The aim here is to find the pressure at which the minimum direct gap of Cs2PdC2 (P-3m1) reaches 1.768 eV, within 0.004 eV. This is done with calculations using PBE in Quantum ESPRESSO. Only a fixed set of settings is available for the runs, namely 0, 0.5, 1 and 2 GPa.

The first run, at 0 GPa, gives 1.729 eV.

Since the first result was too low and it came from the setting at the very end of the range, the search had to move in the only direction left. This led to 1 GPa, which gave 1.802 eV.

Following a straight line through the last two points, the target should be reached at about 0.53 GPa. At 0.5 GPa, the closest setting available, the result is 1.766 eV.

Since this lies within the tolerance, no further runs are needed.

All of these runs are collected in the following table, in the order they were carried out.

```
pressure (GPa)	minimum direct gap (eV)
0	1.729
1	1.802
0.5	1.766
```